Target: a mean nearest-neighbour distance of 2.538 Å ± 0.001 Å for Hf4SeS7 (P3m1). Setting varied: biaxial strain in the (0001) plane. Method: r2SCAN+rVV10, run in VASP. Runs are possible only at the following settings: -2.25, -1.5, -0.75 and 0 %.

A first run at 0 % yields 2.545 Å. -1.5 % is chosen next, because the value is too high and stretching a crystal usually moves its atoms apart. It gives 2.532 Å. A linear estimate from the last two runs gives about -0.81 %. The next run uses the nearest setting, -0.75 %, and gives 2.538 Å. The target 2.538 Å is met within the tolerance, and the search ends.